The question was which of these 12 crystals that contain tantalum has a volume per atom of 10.96 Å³, give or take 0.20 Å³. I ran the candidates one by one with HSEsol in the unnamed code. The table lists the mean atomic mass of each candidate. These values were known beforehand.

| candidate | mean atomic mass (u) |
|---|---|
| Ta6AlNi (Pm-3) | 146.42 |
| Ta4Al3 (P6/mmm) | 114.96 |
| TaNb4C2N3 (P-6m2) | 61.86 |
| HfTaVC3 (Imm2) | 74.40 |
| TaW2CN2 (Cm) | 98.11 |
| Ti2TaSi4Ge2 (C222) | 59.36 |
| Ta2Ru (I4/mmm) | 154.32 |
| HfTaMoC3 (Imm2) | 81.90 |
| HfTaNbC3 (Imm2) | 81.40 |
| Ti3TaCu2 (P4/mmm) | 75.27 |
| Ta2C (R-3m) | 124.64 |
| TaS (NiAs type) | 106.50 |

Among crystals that contain tantalum, a higher mean atomic mass mostly goes with a larger volume per atom. That guides the choice here.

1. Ta2Ru came first, with a result of 16.08 Å³.
2. The result was above the target. So I went to a lower mean atomic mass and chose HfTaMoC3 (81.90 u). That gave 10.93 Å³.

This one fits, so I stopped here.